This search looks for the share of Ti replaced by Hf giving Ti3CrN4 (P4/mmm) a lattice parameter a of 3.030 Å, with a tolerance of 0.009 Å. Each run is a PET-OMat-S calculation in UPET. Only 0, 16.7, 50, 83.3 and 100 % are on offer as run settings.

A first calculation at 100 % comes out at 3.166 Å. As the opening run used the end-most setting and the result was too high, the search can only go one way from here. 83.3 % gave 3.142 Å. On a straight line through the last two results, the target would lie at about 5 %. The nearest setting to hand is 0 %. It gives 2.989 Å. By a linear estimate the target sits at about 22 %, so the next run is at the nearest available setting, 16.7 %. Result: 3.028 Å. This meets the target of 3.030 Å to within the tolerance, and the search ends.